**Using the pressure to bring the lattice parameter b of Ge3SnS4 (Pmmm) to a wanted value**

The task in this exercise is to find the pressure that brings the lattice parameter b of Ge3SnS4 (Pmmm) to 5.551 Å, to within 0.002 Å, using SevenNet-l3i5 as implemented in SevenNet 0.13.0. Calculations are available only at the following settings: 0, 0.5, 1 and 1.5 GPa.

A first calculation at 0 GPa returns 5.566 Å.

The value so far is too high. Because pressure usually shortens the lattice parameters, the next setting should lie on the side this indicates, so we try 1 GPa. It gives 5.535 Å.

From a linear estimate based on the last two results, the target lies near 0.48 GPa. At 0.5 GPa, the closest setting, the result is 5.550 Å.

We have reached the target of 5.551 Å within the tolerance, so we stop.